### What pressure gives MnTe (NiAs type) the lattice parameter c we are after

You wanted to know what pressure brings the lattice parameter c of MnTe (NiAs type) to 6.20 Å, give or take 0.02 Å. I ran PBEsol calculations in GPAW 26.7.0 to find out. The set-up only allows runs at 0, 2, 4 and 6 GPa, so I can't check any intermediate values.

The first run, at 2 GPa, gave 6.08 Å. Because pressure usually shortens the lattice parameters, a value that is too low tells you which side of the range to search. I therefore went to 0 GPa and got 6.19 Å. That falls within the tolerance, so no further runs were needed.